Minimum direct gap of MgO (rock salt) as a function of strain along [110] under uniaxial stress

The aim was to find the strain along [110] under uniaxial stress at which the minimum direct gap of MgO (rock salt) reached 4.543 eV, within 0.008 eV. This was answered with PW91 calculations in FLEUR MaX-R8.1. The structures used here came from an earlier relaxation with PBE. Runs were possible only at the following settings: -1.5, -0.75, 0, +0.75 and +1.5 %.

At +1.5 %, the first run gave 4.379 eV.

With the first run already at the end of the available settings and its result too low, only one side was left to search. The run at +0.75 % followed and gave 4.458 eV.

The last two runs, joined by a straight line, met the target near -0.06 %. The next run used 0 %, as near as was available, and gave 4.537 eV.

With this the target was reached within the tolerance. The search took three runs in total.